The target was a minimum optical phonon frequency of 144.12 cm⁻¹, within 4.00 cm⁻¹, among 8 crystals with the Heusler structure. Each candidate was calculated separately with r2SCAN in GPAW 26.7.0. Values of the bulk modulus, taken from earlier calculations, were available for all candidates and are listed below.

| candidate | bulk modulus (GPa) |
|---|---|
| NaLi2As | 36.81 |
| LiIn2Rh | 101.45 |
| LiPd2Ge | 134.98 |
| Li2CdPb | 36.23 |
| LiGa2Ir | 142.24 |
| Li2CdGe | 42.96 |
| CsNa2Bi | 16.98 |
| Cs2IBr | 13.42 |

Earlier results for crystals with the Heusler structure had shown that those with a higher bulk modulus mostly had a higher minimum optical phonon frequency. This guided the choice of candidates. The first candidate, LiPd2Ge, gave a minimum optical phonon frequency of 124.40 cm⁻¹. This was too low, so a crystal with a higher bulk modulus came next: LiGa2Ir, with 142.24 GPa. It gave 144.58 cm⁻¹. This crystal was the one sought, and no further candidates were examined.